Control of the strain along [001] under uniaxial stress to set the band gap of KLaTi2O6 (Pmm2)

The target is a band gap of 2.21 eV ± 0.01 eV for KLaTi2O6 (Pmm2). The strain along [001] under uniaxial stress is varied and each setting is evaluated with PBE in GPAW. Calculations are available only at the following settings: -2.4, -1.2, 0, +1.2 and +2.4 %.

An initial run at -1.2 % gives 2.07 eV. The value falls short of the target, and the direction of change is not yet known. A run at 0 % gives 2.16 eV. A straight line through the last two runs reaches the target at about +0.7 %. The nearest available setting, +1.2 %, gives 2.21 eV. With this result inside the tolerance, the search concludes after three runs.